**Search over strain along [001] under uniaxial stress for a chosen volume per atom of In4AsN3 (P-43m)**

This section looks for the strain along [001] under uniaxial stress that gives In4AsN3 (P-43m) a volume per atom of 17.92 Å³, within 0.01 Å³. All runs use LDA in CP2K. Calculations are available only at -1.5, -0.75, 0, +0.75 and +1.5 %.

Run 1 is at 0 % and gives 17.89 Å³. A result that is too low calls for a change of setting. The change is chosen because stretching a crystal usually gives it more volume. +0.75 % is taken next. It yields 17.92 Å³. This is within the tolerance. The search ends here.